# Dependence of the band gap of WMoS4 (P-6m2) on the biaxial strain in the (0001) plane

This section determines the biaxial strain in the (0001) plane that brings the band gap of WMoS4 (P-6m2) to 1.14 eV, to within 0.06 eV, using GLLB-SC as implemented in GPAW 26.7.0. All structures had first been relaxed using PBE+D3(BJ), and these calculations start from the relaxed geometries. Calculations are available only at the settings -3, -1.5, 0, +1.5 and +3 %.

The search begins at 0 %, where the result is 1.26 eV. The value is above the target, and one result alone does not indicate the direction to go. A second run at -3 % gives 1.36 eV. A linear estimate from the last two results places the target near +3.6 %. The closest setting that can be used is +3 %, and it yields 0.61 eV. The target is bracketed by the runs at 0 % and +3 %. A calculation at +1.5 %, in between, gives 0.96 eV. Although the target of 1.14 eV lies between the results for 0 % and +1.5 %, which are adjacent settings, neither result is within the tolerance. Of the two, 0 % comes closest, giving 1.26 eV. Interpolating linearly between them, the target would be reached at about +0.6 %.